At which strain along [1-100] under uniaxial stress does the density of TaN (WC type) hit 14.89 g/cm³, within 0.01 g/cm³? We find out by running MACE-MPA-0 calculations in MACE. The choice is restricted to the settings we can actually run, which are 0, +0.8, +1.6 and +2.4 %.

The first run, at +2.4 %, gives 14.76 g/cm³. So far the result is too low. We know that stretching a crystal usually lowers its density, so that points to +0.8 % as the next setting. It gives 14.86 g/cm³. A straight line through the last two runs reaches the target at about +0.32 %. The nearest available setting is 0 %, which gives 14.91 g/cm³. Between 0 % and +0.8 % the result crosses 14.89 g/cm³, but there is no setting in between, and neither end is close enough. We report 0 %, which gives 14.91 g/cm³. A linear estimate places the target near +0.32 %.